# Finding the pressure that gives RbF (rock salt) the wanted band gap

The goal is a band gap of 6.00 eV for RbF (rock salt), within 0.02 eV. We change the pressure and calculate the band gap with PBE, using Elk. The crystal structures were relaxed beforehand with another method, PBEsol. The available settings are 0, 1, 2 and 3 GPa. No other values can be used.

At 0 GPa, the first run gives 5.78 eV. The result of the first run, at an end setting, is too low. This leaves settings on one side only. So 1 GPa is the next choice. It gives 5.91 eV.

From the last two runs, a straight line points to about 1.7 GPa. We use 2 GPa, the nearest available setting. The result is 6.01 eV. That meets the target of 6.00 eV. No more runs are needed.